For ZnSiN2 (R3m), the thickness of a film with (11-20) faces giving a surface energy of 0.990 J/m², to within 0.006 J/m², was sought through a series of calculations with PBE in VASP. Only the settings 4.6, 6.1, 7.6 and 9.2 Å were open to calculation.

The search began at 9.2 Å, where the calculation gave 0.921 J/m². At the outermost setting, the first run had returned a value below the target. The search continued on the one remaining side with 7.6 Å, which gave 0.992 J/m². The target of 0.990 J/m² was thereby met within the tolerance, and the search ended after two runs.